Using PBEsol in VASP, we search for the pressure that brings the maximum atomic spin moment of Sr2ZrRuO6 (P4/mmm) to 0.15 μB, accepting any result within 0.01 μB. The setup allows runs at 0, 4, 8 and 16 GPa only, and nothing in between.

A first run at 0 GPa yields 0.58 μB. The first run already used the setting at the end of the range, and its value came out too high. Only settings on one side remain, so the next run used 4 GPa, which gave 0.19 μB. We are closer but not there yet, so we continued in the same direction to 8 GPa. It gives 0.18 μB. Taking a straight line through the last two runs, we expect the target near 20.0 GPa. The run at 16 GPa, the nearest setting available, gives 0.15 μB. That result falls inside the tolerance, and the search ends after four runs.